Out of 9 crystals of space group I4/mmm, we want the one with a formation energy of -0.83 eV/atom, give or take 0.05 eV/atom. Each candidate gets its own PBE run in Quantum ESPRESSO.

First, the mean nearest-neighbour distance of each candidate. These come from earlier calculations.

```
candidate,mean nearest-neighbour distance (Å)
HfPd2,2.81
BaCu2Se2,2.70
CaAg2P2,2.61
CdCu2,2.59
Na2HgO2,2.14
Sc2SO2,2.27
BaCaAs,3.06
Zr2HfTi2N5,2.20
LaPd2As2,2.71
```

For crystals of space group I4/mmm, a larger mean nearest-neighbour distance mostly goes with a higher formation energy. That is what earlier results show. So it guides our choice.

We start with BaCaAs. Its formation energy comes out at -0.77 eV/atom.

Too high. So next we want a smaller mean nearest-neighbour distance. That's HfPd2, at 2.81 Å. It gives -0.81 eV/atom.

That matches -0.83 eV/atom. This is the one. It took two runs.